We look for the strain along [100] under uniaxial stress that gives SnSiO4 (Cmmm) a transverse strain of -0.323 %, to within 0.040 %, using r2SCAN in VASP. The only settings we can calculate are -1.6, -0.8, +0.8 and +1.6 %.

We start at -0.8 % and get 0.181 %. The value so far is too high. Since a crystal that is stretched in one direction usually shrinks across it, the next run moves to +0.8 %, which gives -0.173 %.

From the last two runs a straight line gives roughly +1.48 %. We take +1.6 % as the nearest setting. Result: -0.336 %. The result falls within the tolerance, and the search ends.

All runs so far appear here in order:

| strain (%) | transverse strain (%) |
|---|---|
| -0.8 | 0.181 |
| 0.8 | -0.173 |
| 1.6 | -0.336 |